The task is to find the biaxial strain in the (010) plane at which the density of FeCoB2 (Pmn2_1) reaches 7.258 g/cm³, within 0.004 g/cm³. This is answered by calculations with PBE in the unnamed code. Only the settings -1.5, -1, -0.5 and 0 % are available for the runs.

The search begins at 0 %, where the result is 7.199 g/cm³. The result so far is too low, and since stretching a crystal usually lowers its density, the setting −0.5 % is the appropriate next step. It gives 7.228 g/cm³. A linear estimate from the last two results places the target at about −1.02 %. The closest setting available, −1 %, gives 7.258 g/cm³. The target is thus met within the tolerance, and the search concludes after three runs.